This search finds the biaxial strain in the (0001) plane that brings the minimum direct gap of MgH2O2 (P-3m1) to 6.19 eV, with a tolerance of 0.01 eV. All runs were done with HSE06@PBE in GPAW 26.7.0. Before these calculations, all structures had been relaxed with PBE+D3(BJ). For this question, the choice is limited to 0, +1, +2 and +3 %, since those are the only settings at which runs are possible.

At +3 %, the result is 6.10 eV. We began at the edge of the range of settings, and the value fell short. The search can only continue on the remaining side, and the next candidate is +1 %, giving 6.28 eV. From a linear estimate through the last two points, the target should be reached at roughly +2.0 %. Running at the nearest setting, +2 %, gives 6.19 eV. This falls inside the tolerance, so no further runs are needed. In total the search took three runs.